The task is to find, among 9 crystals that contain gallium, a crystal with a band gap of 2.538 eV. The tolerance is 0.100 eV. The calculations use PBE0@PBE in GPAW, one candidate at a time. All structures had already been relaxed with PBEsol. This is a different method from the one used for the values. The following table gives one known value per candidate, the mean atomic mass.

```
candidate           mean atomic mass (u)
Ga2AsP (R3m)                        61.3
Ga2O3 (C2/c)                        37.5
Ga2S3 (R-3c)                        47.1
YAlGaInO6 (R3)                      39.6
Al2Ga5InN8 (I-4m2)                  39.3
AlGa2N3 (Imm2)                      34.7
YAl2GaN4 (P-42m)                    33.6
AlGaInSb3 (Cm)                      96.1
BaZrGa2O6 (R32)                     46.4
```

Among crystals that contain gallium, a higher mean atomic mass mostly goes with a smaller band gap. Earlier results show this. We use it to choose the next candidate.

1. The first candidate is AlGa2N3. Its band gap comes out at 4.424 eV.
2. Since the result is too high, the next candidate has a higher mean atomic mass. It is Ga2AsP, whose mean atomic mass is 61.3 u. The calculation gives 2.475 eV.

This is within the tolerance of the target. This crystal is the one we were looking for.